The share of Si replaced by Ge required for Si (diamond) to have a longitudinal speed of sound of 5.37 km/s, within a tolerance of 0.08 km/s, is found through a series of Tersoff calculations in LAMMPS 22 Jul 2025. Runs can be carried out at 0, 37.5, 50, 87.5 and 100 %, and at no other setting.

The first run, at 50 %, gives 6.42 km/s. To learn which way to move from a value above the target, a second calculation is carried out at 100 %. It gives 5.36 km/s. The target of 5.37 km/s is thereby met within the tolerance, and the search ends after two runs.